### Which of the films that contain oxygen has the wanted electron affinity

Among 10 films that contain oxygen, the question is which has an electron affinity of 3.070 eV, within 0.100 eV. To answer it, candidates are calculated in turn with r2SCAN in the unnamed plane-wave code.

The table below lists the band gap of each candidate, taken from earlier calculations.

```
candidate      crystal structure    film  band gap (eV)
ZnO(10-10)              wurtzite  11.4 Å           1.29
CdSnO3(11-20)                R-3   8.2 Å           1.71
HfSnO4(100)                 Cmmm  13.6 Å           2.05
YVO4(101)                 I4_1/a  13.7 Å           3.34
In2Ge2O7(110)               C2/m   5.2 Å           2.35
MgBi2O6(100)            P4_2/mnm   9.7 Å           0.97
ThSO(100)                 P4/nmm   3.9 Å           3.74
HfO2(100)               P4_2/nmc   7.2 Å           4.34
CaWO4(101)                I4_1/a   4.7 Å           5.56
TiO2(100)                 P2_1/c  14.1 Å           2.71
```

Earlier data on films that contain oxygen show a tendency that helps here. Those with a larger band gap mostly have a smaller electron affinity, and the next candidate is chosen accordingly.

The first calculation, for CdSnO3(11-20), gives an electron affinity of 5.361 eV.

Since the result lies above the target, we turn to a crystal with a larger band gap. This is ThSO(100), at 3.74 eV, and it gives 3.056 eV.

The search ends with this crystal, after two runs.